At which biaxial strain in the (001) plane does the strain normal to the plane of Mn2AlAu (Pmmm) reach 0.626 %, within 0.100 %? PET-OMat-S calculations in UPET are used to find out. Runs are available only at -1.5, -0.75, +0.75 and +1.5 %.

The search starts at +1.5 %, where the value is -0.972 %. The result so far is too low. Since a crystal that is stretched in a plane usually gets thinner across it, the next run uses -0.75 %, which gives 0.643 %. The value falls inside the tolerance, and the search ends here.